For H9C11O (P-1), the pressure giving a band gap of 3.074 eV, to within 0.004 eV, was sought through a series of calculations with HSE06+D3(BJ) in VASP 6.6.1. The crystal structures had been relaxed beforehand with rVV10. The runs were restricted to the following settings: 0, 0.5, 1 and 2 GPa.

The search began at 0.5 GPa, where the calculation gave 3.064 eV. The value lay below the target. Since a single run gave no direction, a second was made at 1 GPa, giving 3.007 eV. The result had moved away from the target. A run on the opposite side, at 0 GPa, gave 3.076 eV. This was within the tolerance, and the search ended.